**Looking through crystals of space group P6_3mc for a set value of band gap**

The question: which of 12 crystals of space group P6_3mc has a band gap of 2.1 eV, within 0.1 eV? We calculate the band gap with PBEsol in FLEUR, one candidate at a time. Before these calculations, the crystal structures were relaxed with a different method, r2SCAN.

The table below gives the mean atomic mass of each candidate, which is known beforehand.

| candidate | mean atomic mass (u) |
|---|---|
| LiSnN | 46.55 |
| LaAuSn | 151.53 |
| CaInAsO | 61.45 |
| KSnSb | 93.19 |
| ScAuGe | 104.85 |
| ZnS | 48.72 |
| GeC | 42.32 |
| Si2PbC3 | 49.90 |
| LaAuGe | 136.17 |
| YAgSn | 105.16 |
| Ga2InN3 | 49.38 |
| HfC | 95.25 |

For crystals of space group P6_3mc, earlier results suggest a simple rule: a higher mean atomic mass mostly means a smaller band gap. We follow it here.

The first candidate, LiSnN, comes out at 0.9 eV. Since the result is below the target, we pick GeC, with a lower mean atomic mass of 42.32 u. Result: 2.1 eV. This is the crystal we were looking for, found after two runs.